## Which of the crystals that contain silicon comes closest to a target maximum zone-centre phonon frequency without LO shift?

Which of 11 crystals that contain silicon has a maximum zone-centre phonon frequency without LO shift of 402.78 cm⁻¹, within 20.00 cm⁻¹? The maximum zone-centre phonon frequency without LO shift is calculated with r2SCAN in the unnamed plane-wave code, one candidate at a time.

Before the search, we gather the volume per atom of each candidate from earlier calculations into a table.

| candidate | volume per atom (Å³) |
|---|---|
| SiGe (P3m1) | 21.36 |
| BeAl2SiAs4 (I-42m) | 20.93 |
| Si4GeC5 (P3m1) | 10.64 |
| CuSi2P3 (Imm2) | 17.85 |
| HfTiSi2S8 (I-4m2) | 20.14 |
| ZnCu2SiSeS3 (Cm) | 18.64 |
| SiSn (P3m1) | 27.21 |
| TiPtSi (Pnma) | 14.75 |
| ZrSi5N8 (R-3m) | 9.23 |
| Lu2Si2O7 (P2_1/m) | 12.29 |
| Mg3ZnSi2O8 (R-3m) | 9.43 |

Earlier calculations on crystals that contain silicon show that the maximum zone-centre phonon frequency without LO shift mostly decreases as the volume per atom increases. This rule, which we apply only to crystals that contain silicon, guides the choice.

The first candidate is Lu2Si2O7, and its maximum zone-centre phonon frequency without LO shift comes out as 1059.36 cm⁻¹. Since the value is too high, we look for a larger volume per atom. SiSn, at 27.21 Å³, gives 351.01 cm⁻¹. This is too low, so we turn to a crystal with a smaller volume per atom: SiGe, with 21.36 Å³. It gives 414.74 cm⁻¹. This is the crystal we were looking for, so the search ends after three runs.